**Adjusting the biaxial strain in the (0001) plane to set the volume per atom of WSiC2 (P3m1)**

Using PBEsol in Quantum ESPRESSO, we look for the biaxial strain in the (0001) plane that gives WSiC2 (P3m1) a volume per atom of 11.771 Å³, within 0.020 Å³. For this question the available settings are 0, +0.75, +1.5 and +2.25 %, and the answer must be drawn from among them.

Starting at 0 %, we find 11.528 Å³.

The value so far is too low. Since stretching a crystal usually gives it more volume, the next setting lies on the side that corrects this, and it is +1.5 %. It gives 11.783 Å³.

This lies within the tolerance of the target, so the search ends after two runs.